This search concerns HfNiSi2 (Pmma). We want the pressure at which its lattice parameter c is 4.6485 Å, within 0.0100 Å. All runs use PET-MAD-S 1.6 in UPET. You can run the calculation at 0, 3, 6 and 12 GPa, but at no other setting.

Run 1 is at 3 GPa. We get 4.5795 Å.

The current value is too low. Because pressure usually shortens the lattice parameters, the next setting is 0 GPa. This run gives 4.6436 Å.

At 0 GPa we get 4.6436 Å. This meets the target of 4.6485 Å. It took two runs.